Screening crystals that contain magnesium for a target effective electron mass

Among 9 crystals that contain magnesium, one with an effective electron mass of 0.225 mₑ ± 0.006 mₑ is sought. Each candidate is calculated in turn, using WC in SIESTA. Previously calculated band gaps of the candidates are as follows.

| candidate | structure | band gap (eV) |
|---|---|---|
| MgZnCdTe3 | P3m1 | 1.121 |
| MgS | wurtzite | 3.297 |
| Mg2ZnCdSeS3 | Cm | 2.086 |
| Mg8Se3S5 | P3m1 | 2.623 |
| Mg2ZnCdO4 | R3m | 1.507 |
| Mg3HgF8 | C2/m | 3.546 |
| Mg3ZnSe4 | P3m1 | 2.001 |
| MgZn2CdTe4 | P3m1 | 0.979 |
| MgZn5O6 | P-3m1 | 1.520 |

Guide for the choice: in earlier results on crystals that contain magnesium, those with a larger band gap mostly had a larger effective electron mass. The first candidate is MgZn2CdTe4, with an effective electron mass of 0.092 mₑ. That is too low. Next comes a crystal with a larger band gap: Mg3ZnSe4, at 2.001 eV. It gives 0.162 mₑ. Linear estimate: target at band gap ≈ 2.921 eV. The closest remaining candidate, Mg8Se3S5 at 2.623 eV, gives 0.229 mₑ. This is the crystal that was sought. The search ends.